We look for the share of Be replaced by Mg at which BeO (wurtzite) has a lattice parameter c of 4.66 Å, within 0.04 Å, and run PBE calculations in VASP to find it. Only 0, 25, 50, 75 and 100 % are available as settings for the runs.

Our first run uses 0 % and returns 4.41 Å. We begin at the edge of the range and get a value that is too low. This leaves one direction open, so we continue with 25 % and obtain 4.63 Å. This meets the target of 4.66 Å within the tolerance, which ends the search after two runs.